Searching crystals of the CdI2 type for a chosen degree of spin polarisation near the Fermi level

Which of 9 crystals of the CdI2 type has a degree of spin polarisation near the Fermi level of 100.08 %, within 4.00 %? We calculate the degree of spin polarisation near the Fermi level for one candidate at a time, with rVV10 in the unnamed code.

For each candidate, earlier calculations provide the volume per atom. The following table collects them.

| candidate | volume per atom (Å³) |
|---|---|
| Al2Co | 13.7 |
| CrS2 | 17.7 |
| TiCl2 | 19.9 |
| FeI2 | 31.5 |
| VTe2 | 26.6 |
| VSe2 | 20.8 |
| CoI2 | 30.6 |
| VS2 | 17.7 |
| FeBr2 | 25.0 |

Earlier results hold a useful hint for crystals of the CdI2 type. Those with a larger volume per atom tend to have a higher degree of spin polarisation near the Fermi level. So the volume per atom guides the search.

1. We start with VS2. The result is 2.27 %.
2. The result is too low. A crystal with a larger volume per atom should help. We choose FeI2, at 31.5 Å³, and get 98.00 %.

This is the crystal we want. It took two runs to find it.